### SnPbO3 (Amm2): biaxial strain in the (001) plane required for a given effective hole mass

Calculations with GLLB-SC in GPAW were used to find at which biaxial strain in the (001) plane the effective hole mass of SnPbO3 (Amm2) came to 0.84 mₑ, within 0.01 mₑ. The crystal structures had been relaxed beforehand with LDA. Calculations could be carried out only at -3.6, -2.4, -1.2 and 0 %.

Starting at 0 %, the calculation returned 1.02 mₑ. At the outermost setting, the first run had returned a value above the target. The search continued on the one remaining side with -2.4 %, which gave 0.84 mₑ. This was within the tolerance, and the search ended.